The isotropic strain is sought at which Ti (hcp) has a pressure of -6.8 GPa within 0.8 GPa. Each run is a PBE calculation in the unnamed plane-wave code. Settings other than -1.02, +2.37, +4.31 and +4.84 % are not available.

Starting at +4.84 % gives -12.1 GPa. The value so far is too low. Since compressing the lattice raises the pressure, the next setting is +2.37 %, which gives -6.9 GPa. The target -6.8 GPa is met within the tolerance, which ends the search after two runs.